Screening crystals of space group Imma that contain oxygen for a target band gap

Runs with LDA in GPAW 26.7.0 are made on 8 crystals of space group Imma that contain oxygen, one candidate at a time, to find one with a band gap of 2.16 eV to within 0.06 eV. Before these calculations, all structures were relaxed with r2SCAN. The mean atomic mass is available for all the candidates, as follows.

```
candidate  mean atomic mass (u)
BaPbO3                       79
CaTiO3                       27
SnSO                         56
ZnAlInO4                     39
ZnSnO2                       54
SrTiO3                       37
TiSnO3                       43
PbTiO3                       61
```

As a guide: in earlier results for crystals of space group Imma that contain oxygen, a higher mean atomic mass usually came with a smaller band gap.

First up is PbTiO3, which gives 1.51 eV. Too low. Moving to a lower mean atomic mass, we try TiSnO3 (43 u), which gives 0.61 eV. TiSnO3 does not follow the rule of thumb: its result is further from the target. Mean atomic mass alone is not enough to guide the choice, and we go on. Since that is too low, SrTiO3 is run next for its lower mean atomic mass (37 u). It gives 1.83 eV. As the result is below the target, the next candidate should have a lower mean atomic mass. CaTiO3, at 27 u, comes out at 2.16 eV. This crystal meets the target of 2.16 eV, so no further candidates need checking.